Among 11 crystals of space group R3m, one with a band gap of 1.018 eV to within 0.070 eV is sought. Each candidate in turn is calculated with SCAN in VASP 6.6.1. The structures entering these calculations are those obtained earlier by relaxation with PBEsol.

The mean atomic mass of each candidate is already known and is listed below.

| candidate | mean atomic mass (u) |
|---|---|
| TiSiC2 | 24.99 |
| AgNO3 | 33.97 |
| Hg2TeSe | 151.94 |
| AlGa3Sb4 | 90.40 |
| SnPbTeS | 121.39 |
| Y2ScGaN4 | 43.56 |
| TiAl2Cu | 41.34 |
| YAgTeS | 89.11 |
| Ga3InSb4 | 101.38 |
| HfTiPb2O6 | 73.68 |
| GaSb4N5 | 62.68 |

For crystals of space group R3m, previous results indicate that the band gap is mostly smaller where the mean atomic mass is higher. The search uses this to select candidates.

For TiSiC2, the first candidate, the calculated band gap is 1.551 eV. Since the value is too high, Y2ScGaN4 is chosen next for its higher mean atomic mass of 43.56 u. It yields 0.969 eV. With this result the search is complete after two runs, and this crystal is the one sought.